Here we search for the biaxial strain in the (0001) plane that gives HfReSe2S2 (P-6m2) an in-plane stress of -5.6 GPa, within 0.5 GPa. Each run is a calculation with PBE+D3(BJ) in GPAW 26.7.0. For this question, the runs are limited to -2.4, -1.2, +1.2 and +2.4 %. Other settings cannot be computed here.

At -1.2 %, the first calculation gives -2.6 GPa.

The current result is too high. We can use what we know, namely that more stretching needs more tensile stress, to pick -2.4 % as the next setting. It gives -5.3 GPa. This result is within the tolerance, and we are done after two runs.